# A computational search of crystals that contain yttrium for a specified band gap

This search targets a band gap of 4.97 eV, within 0.20 eV, among 16 crystals that contain yttrium. Each candidate is calculated separately with r2SCAN in VASP. Below, each candidate is given with its mean nearest-neighbour distance from prior calculations.

| candidate | structure | mean nearest-neighbour distance (Å) |
|---|---|---|
| NaYS2 | R-3m | 2.7889 |
| Y5GaN6 | Amm2 | 2.2150 |
| Y2HfB6 | R-3m | 2.0970 |
| YP2 | P6/mmm | 2.6113 |
| Y2Pd2Pb | P4/mbm | 2.8720 |
| YHf2Nb | Pmm2 | 3.0637 |
| KYSn2O6 | P4/mmm | 2.1682 |
| Y2Sc3N5 | C2/m | 2.2619 |
| NaLiY2S4 | P1 | 2.6801 |
| YAlGa2N4 | I-4m2 | 2.0313 |
| YIr | CsCl type | 2.9597 |
| Y2O3 | Ia-3 | 2.2514 |
| LaY2AlO6 | Cmc2_1 | 2.0012 |
| YMg2SbC | P4/mmm | 2.4568 |
| YScAl4 | Pmma | 2.8515 |
| YScO3 | R-3 | 2.1170 |

Earlier results for crystals that contain yttrium show that a larger mean nearest-neighbour distance mostly goes with a smaller band gap, which guides the choice of candidates. The first candidate is YP2, with a band gap of 0.00 eV. Too low: the next candidate needs a smaller mean nearest-neighbour distance. YAlGa2N4, at 2.0313 Å, yields 0.91 eV. To raise the result, the search moves to a smaller mean nearest-neighbour distance with LaY2AlO6 (2.0012 Å), which gives 5.02 eV. No further candidates need to be examined, since this crystal meets the tolerance.